The question is which pressure brings the Grüneisen parameter of Cu3Au (Cu3Au type) to 2.160, within 0.008. Calculations with PBEsol in Quantum ESPRESSO 7.5 answer it. The set of possible settings is limited to 0, 4, 8 and 12 GPa.

The search starts at 0 GPa. The result is 2.278. The first setting lay at the edge of the range. The resulting value was too high. The search could only continue in one direction. It continued with 4 GPa. The value there is 2.213.

A straight line through the last two results points to roughly 7.3 GPa. The next run uses 8 GPa, the nearest setting. It yields 2.162. This meets the target of 2.160 within the tolerance. The search stops after three runs.